**The band gap of Al2SbP (R3m) versus the thickness of a film with (11-20) faces, and where it meets the target**

At what thickness of a film with (11-20) faces does Al2SbP (R3m) get a band gap of 2.3 eV, within 0.1 eV? Calculations with LAK in VASP answer that. For the structures themselves, a prior relaxation with PBE was used. Keep in mind that calculations could only be done for 4.1, 8.3, 12.4 and 16.6 Å.

I began at 16.6 Å and got 0.9 eV. With the first run at the end of the range already too low, the search could only move one way. Running 8.3 Å gave 1.4 eV. Continuing in the same direction to 4.1 Å gives 2.2 eV. With that, the target is met within tolerance and no further runs are needed.